Screening crystals that contain barium for a chosen value of the mean nearest-neighbour distance

Here the search runs over 12 crystals that contain barium, seeking a mean nearest-neighbour distance of 2.18 Å within 0.05 Å. We compute one candidate at a time, with rev-vdW-DF2 in CP2K 2026.2.

The mean atomic mass is already known for every candidate and is listed below.

```
candidate                  mean atomic mass (u)
Ba2ScNbO6 (Fm-3m)                          50.9
BaBiS2F (P4/nmm)                           85.9
Ba3Te2Se (P-6m2)                          124.4
BaSn2 (CdI2 type)                         124.9
BaSe (rock salt)                          108.2
BaYSe2F (P4/mmm)                           80.6
BaSnO3 (cubic perovskite)                  60.8
BaMg2Bi2 (P-3m1)                          120.8
BaGeH4 (P4/nmm)                            35.7
BaTiO3 (P4mm)                              46.6
Ba2CuTeO2 (P4/mmm)                         83.0
BaPd2Sb2 (P4/mmm)                         118.7
```

Earlier results for crystals that contain barium show that those with a higher mean atomic mass mostly have a larger mean nearest-neighbour distance. This guides the choice of the next candidate. Our first choice is BaTiO3. Its mean nearest-neighbour distance is 2.10 Å. Too low. The next candidate, Ba2ScNbO6, has a higher mean atomic mass (50.9 u) and gives 2.21 Å. This is the crystal we were looking for, and the search ends here.